Search among crystals that contain vanadium for a given formation energy

Task: find, among 15 crystals that contain vanadium, a crystal whose formation energy is -0.79 eV/atom (tolerance 0.05 eV/atom). Method: PET-OMAD-S, program: UPET, one candidate per run.

Known in advance for every candidate: the mean atomic mass.

```
candidate	structure	mean atomic mass (u)
Nb2VN3	P-62m	46.46
Ti3VSi2Ge2	Pmmm	49.50
TaV	P2_1/m	115.95
Zr2Nb2VN5	R3m	48.92
VW2CN2	Amm2	76.44
VN	rock salt	32.47
VW3Si4	Pmm2	89.35
VAl3	I4/mmm	32.97
VMo	CsCl type	73.45
TiVGe2	Pmm2	61.02
Nb3V	Fm-3m	82.42
TiVGe4	F222	64.89
Nb7V	P2/m	87.66
V3B2	P4/mbm	34.89
V2W2BC3	Cm	64.55
```

In earlier results for crystals that contain vanadium, the mean atomic mass and the formation energy mostly rise together: a higher mean atomic mass, a higher formation energy. This trend guides the search among the candidates. First candidate: VW3Si4, with -0.19 eV/atom. Too high. Next is a crystal with a lower mean atomic mass, namely TiVGe2 (61.02 u), which gives -0.36 eV/atom. To lower the result, V3B2 is taken next, with a lower mean atomic mass of 34.89 u. It gives -0.77 eV/atom. The tolerance is met, and the search ends with this crystal.